**Target minimum optical phonon frequency: a search among crystals of space group Imm2**

Goal: find among 12 crystals of space group Imm2 one with a minimum optical phonon frequency of 53.5 cm⁻¹ within 3.0 cm⁻¹. Candidates are calculated one after another using PBEsol in the unnamed plane-wave code. For each candidate, the bulk modulus is already known from earlier calculations. The values are:

| candidate | bulk modulus (GPa) |
|---|---|
| In5SbAs2P2 | 56.39 |
| Zn4CdTe4Se | 50.63 |
| Al5Sb2As3 | 63.34 |
| TaMoN2 | 368.03 |
| Ga5As2P3 | 78.30 |
| Al2GaB2As5 | 90.42 |
| Ga3Sb2P | 59.93 |
| Be4HgSe4S | 75.49 |
| Ga5As4P | 72.19 |
| ZnCdHgTe3 | 44.23 |
| Sr2Ca2As2O | 52.84 |
| ZnSiO3 | 212.83 |

For crystals of space group Imm2, earlier results link bulk modulus and minimum optical phonon frequency. A higher bulk modulus mostly means a higher minimum optical phonon frequency. The next candidate is chosen on that basis.

1. Al2GaB2As5 is calculated first. It gives 63.3 cm⁻¹.
2. The value is too high, so the search moves to a lower bulk modulus. Ga5As4P has 72.19 GPa, and its result is 63.8 cm⁻¹.
3. The result for Ga5As4P moved away from the target, against the rule of thumb. The bulk modulus is not all that counts. The search goes on. Since the value exceeds the target, the next candidate should have a lower bulk modulus. This is Zn4CdTe4Se, at 50.63 GPa, which yields 40.1 cm⁻¹.
4. The two latest results on a straight line point to a bulk modulus near 62.82 GPa. Of the remaining crystals, Al5Sb2As3 is closest, with 63.34 GPa. It gives 55.1 cm⁻¹.

This is the crystal that was looked for. The search ends here.